This search asks at which biaxial strain in the (0001) plane ZrHfAl4C5 (R3m) reaches a mean nearest-neighbour distance of 2.091 Å, within 0.001 Å. VASP with PBEsol supplies the values. Only the settings -1.5, -0.75, 0, +0.75 and +1.5 % are available for a run, and the search stays within them.

The first run, at 0 %, gives 2.080 Å. At this point the value is too low. The next run uses +0.75 %, because stretching a crystal usually moves its atoms apart, and it gives 2.087 Å. The last two runs, joined by a straight line, point to about +1.18 %. At +1.5 %, the nearest available setting, we find 2.093 Å. Between +0.75 % and +1.5 %, which sit next to each other among the settings, the result crosses 2.091 Å. Neither value lies within the tolerance, so the search ends without a match. +1.5 % gives the nearest result, 2.093 Å. Interpolating linearly, the target falls at about +1.25 %.